The task is to find, among 13 crystals that contain magnesium, one with an elastic constant C44 of 30.6 GPa within 2.0 GPa. Each candidate is calculated in turn with PBE in the unnamed code.

Known mean nearest-neighbour distances of the candidates, from earlier calculations, are listed below.

| candidate | structure | mean nearest-neighbour distance (Å) |
|---|---|---|
| MgZnTe2 | P4/mmm | 2.93 |
| MgZnGe2O6 | R3 | 1.92 |
| MgHgS2 | P4/mmm | 2.71 |
| MgS | rock salt | 2.61 |
| MgB2 | P6/mmm | 2.02 |
| MgSnPb4Te6 | P-3m1 | 3.20 |
| MgCdSn2O6 | R3 | 2.09 |
| MgGeO3 | R-3 | 1.92 |
| Mg2TeSe | P-6m2 | 2.86 |
| Mg2HfSiO6 | R3 | 1.90 |
| MgZn2HgTe4 | P-4m2 | 2.73 |
| Mg2GeSnO6 | R3 | 1.98 |
| MgZnSe2 | P4/mmm | 2.72 |

Guide for the choice: in earlier results for crystals that contain magnesium, the elastic constant C44 is mostly lower where the mean nearest-neighbour distance is larger.

Starting with MgCdSn2O6, the result is 41.9 GPa. Since the value is too high, the search moves to a larger mean nearest-neighbour distance. The choice is MgS (2.61 Å), which gives 53.9 GPa. This is a step in the wrong direction: MgS does not follow the rule of thumb, showing that mean nearest-neighbour distance is not the only factor. The search continues. To bring the value down, MgZnTe2 is taken next, since its mean nearest-neighbour distance is larger (2.93 Å). The result is 18.2 GPa. Next comes Mg2TeSe, whose mean nearest-neighbour distance of 2.86 Å is nearest to 2.82 Å, where a straight line through the last two results reaches the target. It gives 17.4 GPa. The result for Mg2TeSe moved away from the target, against the rule of thumb, so mean nearest-neighbour distance is not all that counts. The search continues. Since the value is too low, the search moves to a smaller mean nearest-neighbour distance. The choice is MgHgS2 (2.71 Å), which gives 30.4 GPa. That matches the target of 30.6 GPa, and the search stops after five runs.